The share of Mg replaced by Cd is varied until the calculated band gap of MgCN2 (R-3m) comes within 0.06 eV of 2.43 eV. All runs use PBEsol in VASP. Calculations can be carried out only at the following settings: 0, 33.3, 66.7 and 100 %.

Starting at 33.3 %, the calculation gives 2.85 eV.

The value lies above the target. To establish the direction, a second run is made at 0 %, with the result 3.64 eV.

Drawing a straight line through the two latest results gives about 51 % for the target. The run is made at 66.7 %, the nearest available setting, and yields 2.43 eV.

As this is within the tolerance of the target value, no further runs were made. The search required three runs.